A target mean nearest-neighbour distance among crystals that contain nitrogen

Which of 11 crystals that contain nitrogen has a mean nearest-neighbour distance of 2.10 Å, within 0.01 Å? We compute the mean nearest-neighbour distance one candidate at a time with LAK in VASP 6.6.1.

The known mean atomic mass of each candidate:

| candidate | structure | mean atomic mass (u) |
|---|---|---|
| ZrTiN2 | P4/mmm | 41.8 |
| Ga3AlN4 | P-43m | 36.5 |
| ZrN | NiAs type | 52.6 |
| YGaN2 | P-4m2 | 46.7 |
| GaN | zinc blende | 41.9 |
| Al2AsN | P-4m2 | 35.7 |
| TiTaCN | P4/mmm | 63.7 |
| Zr4HfN5 | I4/m | 61.3 |
| GaBPN | P3m1 | 31.4 |
| YAl2Ga2InN6 | C2 | 40.1 |
| Sc2InN3 | C2/m | 41.1 |

For crystals that contain nitrogen, earlier results mostly pair a higher mean atomic mass with a larger mean nearest-neighbour distance, and this guides the search.

The first candidate is Ga3AlN4, with a mean nearest-neighbour distance of 1.93 Å.

Below the target, hence YGaN2 next, whose mean atomic mass of 46.7 u is higher. Result: 2.09 Å.

The result is within tolerance, so this is the crystal sought, and the search ends after two runs.